The question is at which biaxial strain in the (0001) plane the density of NaScO2 (R-3m) reaches 3.53 g/cm³, within 0.01 g/cm³. Calculations with PBEsol in CP2K 2026.2 answer it. Calculations are available only at -1, 0, +1 and +2 %, so the answer must be chosen from these settings.

In the first run, at 0 %, the value obtained is 3.58 g/cm³. The value so far is too high. Since stretching a crystal usually lowers its density, the next run uses +1 %, which gives 3.53 g/cm³. The target of 3.53 g/cm³ is thereby reached within the tolerance, after two runs in total.